This memo describes a search for the biaxial strain in its plane at which CrMoO6 (single layer) has a film height of 5.974 Å, within 0.009 Å. Each run is a calculation with r2SCAN in VASP. Only the settings -1, -0.5, 0, +0.5 and +1 % can be used for the calculations.

A first run at 0 % gives 6.048 Å. The value is above the target. With only one run it is not yet clear which direction lowers it, so the next run is at -1 %, which gives 6.146 Å. The result moved away from the target. The next run therefore goes to the other side, at +1 %, and gives 5.969 Å. The value falls within the tolerance of the target, which completes the search in three runs. If one interpolates between the runs, the 5.974 Å mark would be hit at roughly +0.937 %.